Which of 9 films with (010) faces comes to a surface energy of 1.242 J/m², within 0.030 J/m², is found by calculating the candidates one after another with PET-OMat-S+D3(BJ) in UPET.

Here is the mean nearest-neighbour distance for each candidate, as found in earlier calculations.

```
candidate        crystal structure    film  mean nearest-neighbour distance (Å)
Al2InSbAs2(010)               Imm2   8.5 Å                               2.5360
NbGaO4(010)                   Cmmm  10.0 Å                               1.9693
CaZrS3(010)                   Pnma   5.5 Å                               2.4677
Cd2HgTe2S(010)                Imm2   8.9 Å                               2.6667
In3BiS6(010)                P2_1/m   3.9 Å                               2.4739
SrSiN2(010)                 P2_1/c  10.9 Å                               1.9123
Y2Si2O7(010)                P2_1/c   5.4 Å                               1.7385
Li2ScBiS4(010)                C2/m   5.7 Å                               2.4788
AlB3As2P2(010)                  Cm   6.8 Å                               2.0253
```

Previous results for films with (010) faces point to a pattern. Those with a larger mean nearest-neighbour distance tend to have a lower surface energy, and this pattern steers the search.

For Al2InSbAs2(010), tried first, the surface energy is 0.749 J/m². This is too low, so the next candidate should have a smaller mean nearest-neighbour distance: AlB3As2P2(010), with 2.0253 Å. It gives 1.229 J/m². The target of 1.242 J/m² has now been reached closely enough, and this crystal ends the search after two runs.